The question is which of 11 crystals that contain nitrogen has a mean nearest-neighbour distance equal to 1.963 Å to within 0.010 Å. Candidates are calculated one after another with vdW-DF3-opt2, using Quantum ESPRESSO 7.5.

The following table gives the mean atomic mass of every candidate, which is available in advance.

```json
[
  {"candidate": "Ti4CN3", "structure": "Cmmm", "mean atomic mass (u)": 30.7},
  {"candidate": "Al3B3Sb2PN3", "structure": "P31m", "mean atomic mass (u)": 35.8},
  {"candidate": "GaN", "structure": "wurtzite", "mean atomic mass (u)": 41.9},
  {"candidate": "AlBN2", "structure": "P3m1", "mean atomic mass (u)": 16.5},
  {"candidate": "HfSi5N8", "structure": "I-4", "mean atomic mass (u)": 30.8},
  {"candidate": "Al3B3SbP2N3", "structure": "P31m", "mean atomic mass (u)": 28.3},
  {"candidate": "GaAlN2", "structure": "Cmmm", "mean atomic mass (u)": 31.2},
  {"candidate": "BN", "structure": "P6_3/mmc", "mean atomic mass (u)": 12.4},
  {"candidate": "B4AsN3", "structure": "P-43m", "mean atomic mass (u)": 20.0},
  {"candidate": "GaN", "structure": "zinc blende", "mean atomic mass (u)": 41.9},
  {"candidate": "AlBSbN", "structure": "P3m1", "mean atomic mass (u)": 43.4}
]
```

In earlier results for crystals that contain nitrogen, crystals with a higher mean atomic mass mostly also had a larger mean nearest-neighbour distance, and this is used to direct the search. The first candidate is HfSi5N8. Its mean nearest-neighbour distance is 1.765 Å. To raise the result, GaN (wurtzite) is chosen, whose mean atomic mass is higher (41.9 u). Its value is 1.955 Å. The search is complete: the crystal sought has been identified after two runs.